**Search among crystals of space group R3m for a target mean nearest-neighbour distance**

Here, 10 crystals of space group R3m are candidates, and the task is to find one whose mean nearest-neighbour distance is 2.656 Å, within 0.030 Å. Mean nearest-neighbour distance is calculated for each in turn with PET-OMat-S in UPET. The table lists the mean atomic mass of each candidate, which is already known.

```
candidate    mean atomic mass (u)
BaHfN2                       86.0
AlBSbAs                      58.6
Cs3RbAu7Sn2                 161.6
MgAlInO4                     32.9
Ta3AlRu8                    114.9
AlGa2BN4                     29.2
YZnFeO4                      39.2
MnBiO3                       62.4
AlCu2Ag                      65.5
TaC                          96.5
```

Earlier results for crystals of space group R3m show that those with a higher mean atomic mass mostly have a larger mean nearest-neighbour distance, and this guides the choice.

The first candidate is Cs3RbAu7Sn2, with a mean nearest-neighbour distance of 3.003 Å.

Since the result is too high, Ta3AlRu8 is chosen for its lower mean atomic mass (114.9 u). It gives 2.674 Å.

This is within the tolerance of the target, so this crystal is the one sought.